Target for this search: a volume per atom of 11.95 Å³ for TiSiC2 (P6_3mc), within 0.04 Å³, set by choosing the biaxial strain in the (0001) plane. The runs are done with PET-MAD-S 1.6 in UPET. For now, the runs are limited to the settings -1.5, 0, +1.5 and +3 %.

A first run at 0 % comes out at 11.69 Å³. So far the result is too low. It is known that stretching a crystal usually gives it more volume. Following this, the search moves to +3 % and obtains 12.23 Å³.

Following a linear estimate from the last two results, the target lies near +1.4 %, so the next run is at +1.5 %. It gives 11.96 Å³. This lies within the tolerance, so the search ends here.